Tuning the band gap of InAgSe2 (I-42d) through the thickness of a film with (110) faces

The question was what thickness of a film with (110) faces brings the band gap of InAgSe2 (I-42d) to 1.8 eV, give or take 0.1 eV. I searched for the answer with PBE in GPAW. Of all the settings, only 4.4, 6.6, 8.8 and 10.9 Å are open to me for runs.

My first run, at 8.8 Å, gave 1.0 eV. That is too low, and from one run I couldn't tell which way to go, so I tried 10.9 Å next. It gave 0.9 eV. That moved away from the target. I switched to 6.6 Å, on the other side, and got 1.3 eV. I was heading the right way but hadn't reached the target, so I tried 4.4 Å next. The result was 1.8 eV. This meets the target of 1.8 eV within the tolerance, and I ended the search after four runs.